## Finding the biaxial strain in the (0001) plane that gives WMoTe4 (P-6m2) the wanted strain normal to the plane

Using rev-vdW-DF2 in Quantum ESPRESSO 7.5, we look for the biaxial strain in the (0001) plane at which the strain normal to the plane of WMoTe4 (P-6m2) equals −0.851 % to within 0.080 %. Keep in mind that calculations are available only at -1.6, -0.8, +0.8 and +1.6 %, so the answer has to be one of these settings.

Starting at −0.8 %, we find 0.415 %. So far the result is too high. Recall that a crystal that is stretched in a plane usually gets thinner across it. Following that, we try +1.6 % next and obtain −0.824 %. The target is met within the tolerance, and the search is complete.